### Volume per atom as a selection criterion for crystals that contain cadmium

This section describes a search among 12 crystals that contain cadmium for one whose volume per atom equals 35.2 Å³, within 0.8 Å³. Each candidate is calculated individually with PBE in the unnamed plane-wave code.

The known values of mean atomic mass for the candidates are given below.

```
candidate,mean atomic mass (u)
CdTe (zinc blende),120.00
CdPbSe2 (P3m1),119.39
Cd2CuSnO4 (P4mm),58.88
Cd3P2 (Pn-3m),79.84
MgCdSe2 (P3m1),73.66
CdPb2Te2Se (P-3m1),143.50
Cd4Sn2TeSeS4 (Amm2),85.16
Mg3ZnCd2Hg2Se8 (Cm),87.25
Cd3As2 (Pn-3m),97.41
CdSn4Te4Se (I4mm),117.66
MgBe8CdCu2 (P-4m2),27.99
HfCd2O4 (Pbam),66.76
```

In earlier results for crystals that contain cadmium, those with a higher mean atomic mass have mostly shown a larger volume per atom. The search makes use of this relation when selecting candidates.

1. The first calculation is carried out for Cd3P2 and yields a volume per atom of 24.5 Å³.
2. As the result is too low, a candidate with a higher mean atomic mass is taken next. For CdTe (120.00 u), the calculation gives 36.2 Å³.
3. From the last two results, a linear estimate indicates a mean atomic mass of approximately 116.57 u. The next candidate is therefore CdSn4Te4Se (117.66 u), with the result 31.1 Å³.
4. This is too low, so a crystal with a higher mean atomic mass is chosen next: CdPbSe2, with a mean atomic mass of 119.39 u. It gives 34.7 Å³.

This is the crystal that was sought, and the search concludes here.